To find which of 12 single layers reaches an electron affinity of 1.26 eV (within 0.20 eV), I calculated candidates one after the other using PBEsol in Quantum ESPRESSO.

The table below collects the band gap of the candidates from earlier calculations.

| candidate | band gap (eV) |
|---|---|
| CaH2O2 | 3.70 |
| CdHgCl4 | 2.71 |
| GeSnS4 | 0.95 |
| In4Br3Cl | 2.09 |
| PbTe | 1.12 |
| ZnS | 2.64 |
| MgTiO3 | 3.54 |
| ZrHf2SeS5 | 0.96 |
| FePS3 | 0.00 |
| Zr4TeSe3S4 | 0.31 |
| VCrCl6 | 0.00 |
| GeSn2S3 | 1.35 |

Among single layers, a larger band gap has mostly gone with a smaller electron affinity in earlier results. That steered which candidate I picked next.

I started with In4Br3Cl, which gave 2.66 eV. Too high, so I picked CaH2O2, whose band gap of 3.70 eV is larger. Its result was 1.17 eV. That puts it within the tolerance, so I stopped the search with this crystal.